The task is to find, among 12 crystals of the CdI2 type, a crystal with a Fermi velocity of 5.5 ×10⁵ m/s to within 0.1 ×10⁵ m/s. Each candidate is calculated in turn with LDA in PySCF 2.15.1. Before these calculations, the structures had been relaxed with PBE+D3(BJ). For each candidate, the mean atomic mass is already available, as shown in the following table.

```
candidate  mean atomic mass (u)
PdS2                       56.8
TaS2                       81.7
MoS2                       53.4
SnTe2                     124.6
WS2                        82.7
ZrTe2                     115.5
NbS2                       52.3
MoSe2                      84.6
HfTe2                     144.6
RhSe2                      87.0
NbSe2                      83.6
TiS2                       37.3
```

Since earlier results for crystals of the CdI2 type show a higher mean atomic mass mostly accompanying a higher Fermi velocity, the search among them relied on this tendency.

We begin with MoSe2, which gives 3.9 ×10⁵ m/s.

The result is below the target, so ZrTe2, with a higher mean atomic mass of 115.5 u, is calculated next and gives 5.4 ×10⁵ m/s.

This crystal therefore meets the target of 5.5 ×10⁵ m/s, which completes the search after two runs.